Using PBEsol in VASP, we searched for the biaxial strain in the (0001) plane giving an in-plane stress of 3.037 GPa for CuSe (P6_3/mmc), to within 0.300 GPa. Runs were possible only at -1.6, -0.8, +0.8 and +1.6 %.

We started at -0.8 %, which gave -1.751 GPa. +0.8 % came next and gave 1.612 GPa. It was chosen because the value had been too low and more stretching needs more tensile stress. Following a straight line through the previous two runs to about +1.48 %, we ran at the nearest setting, +1.6 %, and obtained 3.087 GPa. That result lay close enough to the target of 3.037 GPa, so no further runs were made.